Which of 8 crystals that contain lithium has a minimum direct gap of 1.794 eV, within 0.300 eV? We calculate the minimum direct gap for one candidate at a time with PBEsol in FLEUR. All crystal structures had been relaxed with LDA before these calculations. We already have the mean atomic mass for all candidates. The table lists it.

| candidate | mean atomic mass (u) |
|---|---|
| LiBS2 (P3m1) | 20.47 |
| LiSi2N3 (Cmc2_1) | 17.52 |
| Li2Bi2Se3S (Imm2) | 87.60 |
| LiF (rock salt) | 12.97 |
| LiBeAs (P4/nmm) | 30.29 |
| Li2O (Pn-3m) | 9.96 |
| LiAgS (Cmcm) | 48.96 |
| Cs2LiYF6 (Fm-3m) | 47.57 |

Earlier results on crystals that contain lithium show mean atomic mass and minimum direct gap moving in opposite directions in most cases. So a higher mean atomic mass points to a smaller minimum direct gap.

First comes LiSi2N3, with a result of 5.555 eV.

Since the value is too high, the next candidate has a higher mean atomic mass. That is Cs2LiYF6, with 47.57 u. Its result is 7.884 eV.

With Cs2LiYF6, the value moved away from the target. So the mean atomic mass does not settle the result by itself. We keep searching. Since the value is too high, the next candidate has a higher mean atomic mass. That is Li2Bi2Se3S, with 87.60 u. Its result is 0.672 eV.

The result falls short of the target, so a lower mean atomic mass is needed. LiAgS has 48.96 u and gives 1.889 eV.

This is the crystal we looked for.